Finding the strain along [001] under uniaxial stress that gives ThTi2O6 (C2/m) a chosen density

Calculations with r2SCAN in the unnamed code are used to find the strain along [001] under uniaxial stress at which the density of ThTi2O6 (C2/m) comes to 5.997 g/cm³, within 0.005 g/cm³. Calculations can be run only at the settings 0, +1, +2 and +3 %, so the answer has to be taken from among these values.

The result of the first run, at 0 %, is 6.066 g/cm³.

Here the value is too high, and stretching a crystal usually lowers its density. This points to +2 % as the next setting, which yields 6.000 g/cm³.

The result lies within the tolerance, and the search stops here.